The candidates are 10 crystals that contain germanium. The goal is a minimum direct gap of 2.2 eV, within 0.1 eV. We calculate the minimum direct gap of one candidate after another, with PBEsol in GPAW.

Each candidate has a known formation energy from earlier calculations. See the table.

| candidate | structure | formation energy (eV/atom) |
|---|---|---|
| Si5Ge6Sn | P-4m2 | 0.0478 |
| ZrHfSiGeO8 | Imm2 | -2.7444 |
| Si7Ge5 | Pmm2 | 0.0234 |
| ScGe3H3O6 | R3m | -1.3920 |
| SiGe5N8 | R-3m | -0.2862 |
| ZrGe2N4 | R3m | -0.4639 |
| Si5Ge | P2/m | 0.0107 |
| InAgGe2O6 | R-3 | -1.3531 |
| Si5Ge3 | P-43m | 0.0201 |
| SiGeO4 | P6_3 | -2.1591 |

Among crystals that contain germanium, earlier results link formation energy and minimum direct gap. A higher formation energy mostly means a smaller minimum direct gap. We pick candidates on that basis.

1. InAgGe2O6 is calculated first. Its minimum direct gap is 1.1 eV.
2. That is too low. So a crystal with a lower formation energy is next: SiGeO4, with -2.1591 eV/atom. It gives 4.2 eV.
3. Draw a straight line through the last two results. It meets the target at a formation energy of about -1.6391 eV/atom. So we try ScGe3H3O6, whose formation energy is -1.3920 eV/atom. It gives 2.2 eV.

The result meets 2.2 eV. This is the crystal we sought, found after three runs.